### Which pressure gives BaHgF4 (R-3m) the wanted mean nearest-neighbour distance

At which pressure does the mean nearest-neighbour distance of BaHgF4 (R-3m) reach 2.42 Å, within 0.01 Å? We answer this with PET-OMat-S calculations in UPET. Settings available for runs: 0, 2, 4 and 8 GPa. Intermediate values are not covered.

At 0 GPa, the calculation gives 2.49 Å. The value so far is too high. Since pressure usually brings the atoms closer together, the next setting is 4 GPa, which gives 2.45 Å. The last two runs, joined by a straight line, point to about 7.0 GPa. The closest setting we can use is 8 GPa, giving 2.42 Å. This meets the target of 2.42 Å within tolerance, and the search ends after three runs in total.